### Finding a crystal with a target band gap among crystals that contain arsenic

We have 11 crystals that contain arsenic and want one with a band gap of 2.010 eV, give or take 0.070 eV. Each candidate gets its own PBE0 calculation in PySCF. Before these calculations, r2SCAN relaxes the crystal structures. The mean atomic mass of every candidate is already known, as the table below lists.

| candidate | mean atomic mass (u) |
|---|---|
| InAs (wurtzite) | 95 |
| In3AgAs2Te2 (P-4m2) | 107 |
| Li6SbAs (P4/mmm) | 30 |
| Tl3AsSeS2 (Cm) | 119 |
| Al3InAs2P2 (Amm2) | 51 |
| GaAl3As4 (P-43m) | 56 |
| Li3As (Fm-3m) | 24 |
| Ga3AlAs4 (P3m1) | 67 |
| ZnSnAsP (Cc) | 72 |
| Al3InAs4 (Amm2) | 62 |
| Al3Sb2As (I-4m2) | 67 |

Among crystals that contain arsenic, a higher mean atomic mass mostly goes with a smaller band gap, according to earlier results. The search uses this to pick its next candidate.

First up is ZnSnAsP, yielding 1.748 eV.

To raise the value, we try Al3InAs4, with a mean atomic mass of 62 u, which is lower. It returns 2.520 eV.

To bring the value down, we try Ga3AlAs4, with a mean atomic mass of 67 u, which is higher. It returns 2.018 eV.

With that, the search finds its crystal and ends.